I went looking among 10 crystals of space group R-3m for one with a transverse speed of sound of 2.71 km/s (tolerance 0.09 km/s), running Quantum ESPRESSO 7.5 with PBE on one candidate after another.

From earlier calculations, the volume per atom of each candidate is already known:

```
candidate  volume per atom (Å³)
LiScF4                    11.47
HfTi2B6                    9.08
Cs2Rb2PCl                 48.40
InBiN2                    15.16
PtSn3S8                   23.74
ZrHf                      22.89
AgHF2                     14.98
NaHF2                     12.59
SrPbCl4                   29.11
Li4SeS                    16.75
```

Among crystals of space group R-3m, a larger volume per atom has mostly gone with a lower transverse speed of sound in earlier results. I let that steer which candidate to try.

For AgHF2, my first calculation, I got 1.11 km/s. As the last result was too low, the search moved to a smaller volume per atom and took LiScF4 (11.47 Å³), giving 2.72 km/s. That makes this the crystal I was after, matching 2.71 km/s closely enough.